The aim is to find the biaxial strain in the (001) plane at which Fe6SiGe (P4/mmm) has a strain normal to the plane of 2.8 % within 0.3 %, using SevenNet-0 calculations in SevenNet 0.13.0. Runs are available only at -2, -1, +1 and +2 %.

At +2 %, the starting point, the result is −2.8 %. The result so far is too low. Since a crystal that is stretched in a plane usually gets thinner across it, the next run uses +1 %, which gives −1.4 %. A linear estimate from the last two runs puts the target near −2.0 %. The closest setting available is −2 %, and it yields 2.8 %. This meets the target of 2.8 % within the allowed deviation. No further runs are needed.

All runs are collected in the following table, in the order of calculation.

```
strain (%)  normal strain (%)
2                        −2.8
1                        −1.4
−2                        2.8
```